Using UPET 0.3.1 with PET-OMAD-S, candidates from 12 crystals of space group C2/m are calculated one by one until one has a transverse speed of sound of 2.82 km/s within 0.10 km/s. The volume per atom of each candidate is known from earlier calculations, as listed below.

```
candidate	volume per atom (Å³)
CaAsP2	20.279
HfTiMo2C4	10.566
Ti4V3N7	8.935
Zr2HfTi3N6	10.581
WMoSi4	13.327
Sc3GaIn2N6	11.400
Ta5NbRu6	15.489
Al3Sn	19.221
Sr3Zn6Sb2As4	23.286
Al3Cu4	12.812
Li3In2CoO6	9.968
Ta10NbV	17.316
```

The choice is guided by earlier results for crystals of space group C2/m: where the volume per atom is larger, the transverse speed of sound is mostly lower.

The first candidate is Al3Sn, and its transverse speed of sound comes out as 1.62 km/s.

With the value too low, Ta5NbRu6 is tried next for its smaller volume per atom of 15.489 Å³. Result: 2.27 km/s.

Linear estimate: a volume per atom near 12.331 Å³. The closest remaining candidate is Al3Cu4 at 12.812 Å³, which yields 2.77 km/s.

This is the crystal that was looked for. It meets 2.82 km/s, and the search needed three runs.